Here the question is which of 12 sulfur vacancies reaches a defect formation energy of 3.16 eV, give or take 0.07 eV. The defect formation energy is computed for one candidate at a time, with SevenNet-l3i5+D3(BJ) in SevenNet. The following table collects the maximum shift of a host atom of the candidates, as obtained in earlier calculations.

<table>
<tr><th>candidate</th><th>crystal structure</th><th>defect</th><th>max. shift of a host atom (Å)</th></tr>
<tr><td>ZrSeS</td><td>P3m1</td><td>S vacancy, cell of 26 atoms</td><td>0.29</td></tr>
<tr><td>AlGaAg2S4</td><td>I-4</td><td>S vacancy, cell of 31 atoms</td><td>1.14</td></tr>
<tr><td>ZnIn2S4</td><td>R3m</td><td>S vacancy (next to 4 In), cell of 27 atoms</td><td>1.23</td></tr>
<tr><td>HfSeS</td><td>–</td><td>S vacancy, sheet, cell of 35 atoms</td><td>0.38</td></tr>
<tr><td>GaInSeS</td><td>–</td><td>S vacancy, sheet, cell of 35 atoms</td><td>0.24</td></tr>
<tr><td>CeSO</td><td>P3m1</td><td>S vacancy (site 3 of 3), cell of 35 atoms</td><td>0.14</td></tr>
<tr><td>ZrHfSe3S</td><td>P3m1</td><td>S vacancy, cell of 23 atoms</td><td>0.13</td></tr>
<tr><td>W3MoS8</td><td>Pmm2</td><td>S vacancy (site 4 of 4), cell of 23 atoms</td><td>0.05</td></tr>
<tr><td>Mo2SeS3</td><td>P3m1</td><td>S vacancy (site 3 of 3), cell of 23 atoms</td><td>0.08</td></tr>
<tr><td>W3Se2S4</td><td>P3m1</td><td>S vacancy (site 1 of 4), cell of 35 atoms</td><td>0.12</td></tr>
<tr><td>W3MoSe5S3</td><td>P3m1</td><td>S vacancy (site 2 of 3), cell of 35 atoms</td><td>0.09</td></tr>
<tr><td>ZrSnS4</td><td>P-3m1</td><td>S vacancy (next to 3 Zr), cell of 23 atoms</td><td>0.15</td></tr>
</table>

We can use a trend from earlier results for sulfur vacancies: those with a larger maximum shift of a host atom mostly show a lower defect formation energy.

The S vacancy in ZrHfSe3S is the first candidate. Its result is 3.50 eV. This is too high, so we move to a crystal with a larger maximum shift of a host atom: the S vacancy in HfSeS, with 0.38 Å. It gives 3.04 eV. From a straight line through the two most recent results, the target corresponds to a maximum shift of a host atom of about 0.31 Å. The closest remaining crystal is the S vacancy in ZrSeS (0.29 Å), with a result of 3.09 eV. That is within the tolerance, so the search ends with this crystal.